At which pressure does the minimum direct gap of BaF2 (fluorite) reach 7.097 eV, within 0.030 eV? This is answered here by calculations with LDA in FLEUR. Before these calculations, the structures had been relaxed with another method, PBEsol. Calculations are available only at the following settings: 0, 2, 4, 6 and 8 GPa.

At 0 GPa, the starting point, the result is 6.705 eV. Run one used an extreme setting and fell short of the target. With only one direction left to try, 2 GPa came next and gave 6.853 eV. From the last two runs, a linear estimate places the target at roughly 5.3 GPa. The next run is at 6 GPa, the closest available setting, and yields 7.101 eV. This meets the target within the tolerance, and the search stops after three runs.

For reference, the runs described in this section are listed below in the order they were performed.

```
pressure (GPa),minimum direct gap (eV)
0,6.705
2,6.853
6,7.101
```